This search seeks the share of Si replaced by Al for which CoSiGe (P4/nmm) has a lattice parameter a of 3.975 Å, with a tolerance of 0.007 Å. Each run is a PBEsol calculation performed in VASP 6.6.1. Calculations are available only at the following settings: 0, 25, 50, 75 and 100 %.

The initial setting is 0 %. This gives 3.837 Å. The initial calculation was made at an extreme setting and produced a value below the target. This leaves only settings on one side, and the search proceeds to 25 %, for which the result is 3.862 Å. Although the change was in the right direction, the target was not reached. Continuing to 75 % yields 3.940 Å. According to a linear estimate based on the last two runs, the target should be met at about 97 %. At 100 %, the nearest setting that can be used, the result is 3.976 Å. The target of 3.975 Å is thereby met within the tolerance, and the search stops here.